Calculations with PBEsol in Quantum ESPRESSO 7.5 serve to locate the pressure at which KNbO3 (R3m) reaches a band gap of 2.02 eV, within 0.01 eV. Runs are possible at 0, 2, 4 and 6 GPa only, so the answer has to be one of these settings.

Starting at 0 GPa, the calculation gives 2.15 eV. A value above the target came from the very first run, which used an extreme setting. Only the settings on the opposite side are left, and 4 GPa is tried next, giving 1.99 eV. The runs at 0 GPa and 4 GPa lie on either side of the target, so 2 GPa is chosen next. The result is 2.06 eV. No available setting reaches the target of 2.02 eV within the tolerance. It lies between the results for the neighbouring settings 2 GPa and 4 GPa, but neither comes close enough. The closest is 4 GPa, with 1.99 eV, and a straight line between the two results reaches 2.02 eV at about 3.1 GPa.